# Crystals of four elements: looking for a chosen maximum zone-centre phonon frequency without LO shift

Using r2SCAN in VASP, we go through 9 crystals of four elements one by one, looking for a maximum zone-centre phonon frequency without LO shift of 810 cm⁻¹ within 20 cm⁻¹. We already have the mean nearest-neighbour distance for all candidates from earlier calculations. Here they are:

| candidate | structure | mean nearest-neighbour distance (Å) |
|---|---|---|
| Al4Sb2AsP | Cm | 2.4750 |
| YScIn2N4 | P2/m | 2.3204 |
| RbMg4As2P | P4/mmm | 2.7636 |
| In3BAs2P2 | Pmm2 | 2.3231 |
| CaAlSbO | P6_3mc | 2.1472 |
| YScInN3 | I4mm | 2.2746 |
| Al2GaB2As5 | Imm2 | 2.2888 |
| Al3Ga2As3P2 | R3m | 2.4005 |
| BiCN2F | Cmcm | 1.6803 |

Earlier results for crystals of four elements show that those with a larger mean nearest-neighbour distance mostly have a lower maximum zone-centre phonon frequency without LO shift, which helps choose where to look next. First up is Al4Sb2AsP, with a maximum zone-centre phonon frequency without LO shift of 412 cm⁻¹. Too low a value calls for a smaller mean nearest-neighbour distance. The candidate YScInN3, with 2.2746 Å, is calculated next and gives 591 cm⁻¹. A straight line through the last two results puts the target at a mean nearest-neighbour distance of about 2.0294 Å. Of the candidates left, CaAlSbO comes nearest (2.1472 Å), and it gives 785 cm⁻¹. That is too low, so a crystal with a smaller mean nearest-neighbour distance is next: BiCN2F, whose mean nearest-neighbour distance is 1.6803 Å. It gives 2047 cm⁻¹. The search stops here without a match. Going by the results so far and the rule that guided the search, the crystal we are after should have a mean nearest-neighbour distance between 1.6803 Å and 2.1472 Å, but none of the candidates not yet tried falls in that range. The closest result came from CaAlSbO, at 785 cm⁻¹. This took four runs in total.